Which strain along [1-100] under uniaxial stress brings the volume per atom of ZrTi2CN2 (P3m1) to 10.609 Å³, within 0.010 Å³? Calculations with PET-OMat-S, done in UPET, settle this. Runs are possible only at -2, -1, 0, +1 and +2 %.

The search starts at +2 %. The result is 10.828 Å³. The value so far is too high. Since stretching a crystal usually gives it more volume, the next setting is 0 %. It gives 10.718 Å³. From the last two runs, a straight line puts the target at about -2.0 %. At -2 %, the closest setting, the run gives 10.612 Å³. This is within the tolerance. The search ends.